This entry records a search for the strain along [100] under uniaxial stress that brings the band gap of Al5InAs3P3 (P1) to 2.746 eV, with a tolerance of 0.007 eV. Each run uses PBE0@PBE in GPAW 26.7.0. The crystal structures were relaxed beforehand with PBEsol. Results can only be obtained for 0, +1.2, +2.4 and +3.6 %.

The initial calculation, at 0 %, returns 2.778 eV. A value above the target from the first run, taken at an end of the range, leaves only one direction open. Next in that direction is +1.2 %, with a result of 2.749 eV. With 2.749 eV at +1.2 %, the target of 2.746 eV is reached. In total, two runs were made.